The elastic constant C44 across crystals that contain manganese: looking for a given value

There are 15 crystals that contain manganese to choose from. The target is an elastic constant C44 of 65 GPa, with a tolerance of 3 GPa. The candidates are calculated one after another with PET-OMat-S in UPET 0.3.1.

We begin with known values. The following table gives the volume per atom of each candidate from earlier calculations.

| candidate | structure | volume per atom (Å³) |
|---|---|---|
| SrMnFeAsO6 | R3 | 12.26 |
| MnPd3 | Cu3Au type | 15.06 |
| Mn2Ni3Cu3 | P4mm | 11.85 |
| MnFe2Ni8Pt | P4mm | 11.54 |
| Mn2Co5Pt3 | P3m1 | 12.60 |
| MnFePd6 | Fm-3m | 14.87 |
| MnAl2FeSn2 | P-4m2 | 17.22 |
| CaMnSb2 | I4/mmm | 25.12 |
| MnZnSeS | R3m | 18.39 |
| Mg4MnN4 | P-43m | 12.52 |
| Mn4Co3Pt | P4/mmm | 12.54 |
| Mn5Sn3 | P6_3/mcm | 17.18 |
| Mn3Co | P4/mmm | 11.90 |
| TiV3Mn8 | P-4m2 | 12.03 |
| MnAu | CsCl type | 16.57 |

Among crystals that contain manganese, a larger volume per atom mostly goes with a lower elastic constant C44. This is known from earlier results. It helps us choose the next candidate. First, Mn4Co3Pt is calculated. The result is 107 GPa. The value lies above the target. A crystal with a larger volume per atom is therefore next. This is MnAu, at 16.57 Å³. The result is 65 GPa. This crystal meets the target. No further candidates need to be checked.